Screening of crystals of space group P-31m for a chosen value of the effective electron mass

The aim is to find, among 10 crystals of space group P-31m, one with an effective electron mass of 0.42 mₑ to within 0.01 mₑ. I compute the effective electron mass for one candidate at a time using PBEsol in GPAW.

Earlier calculations give the band gap for each candidate, as summarised below.

```
candidate,band gap (eV)
BaSb2O6,3.12
CdPbSb4O12,1.77
SrAs2O6,3.48
SrPbSb4O12,2.40
CaPbSb4O12,2.43
PbSb2O6,1.98
SrSb2O6,3.05
MgSn2Br6,1.56
MgPbSb4O12,2.26
ZnPbSb4O12,1.82
```

Earlier results for crystals of space group P-31m show that those with a larger band gap mostly have a larger effective electron mass. I use this trend to guide the choice of the next candidate.

1. I begin with SrSb2O6 and find an effective electron mass of 0.40 mₑ.
2. With the result below the target, I move to SrAs2O6, whose band gap of 3.48 eV is larger. The calculation gives 0.45 mₑ.
3. Following a straight line through the last two results, the target should lie near a band gap of 3.22 eV. The closest remaining candidate, BaSb2O6 at 3.12 eV, gives 0.42 mₑ.

The value agrees with 0.42 mₑ within the tolerance, so this crystal is the answer to the search.